Determination of the biaxial strain in the (001) plane at which Si5GeN8 (Pm) attains a given mean nearest-neighbour distance

The mean nearest-neighbour distance of Si5GeN8 (Pm) is to be brought to 1.762 Å, with a tolerance of 0.001 Å, by varying the biaxial strain in the (001) plane. All values are obtained from PET-OMat-S calculations in UPET. The settings at which a calculation may be performed are restricted to 0, +1, +2 and +3 %.

A first run is made at 0 %, and a value of 1.749 Å is obtained.
The next setting is fixed by the observation that stretching a crystal usually moves its atoms apart. As the present value is too low, the run is made at +2 %. It gives 1.758 Å.
The linear estimate from the last two runs is about +2.9 %. Since +3 % is the nearest available setting, it is chosen, and it gives 1.762 Å.
The target of 1.762 Å is thus met within the tolerance, and the search is complete after three runs.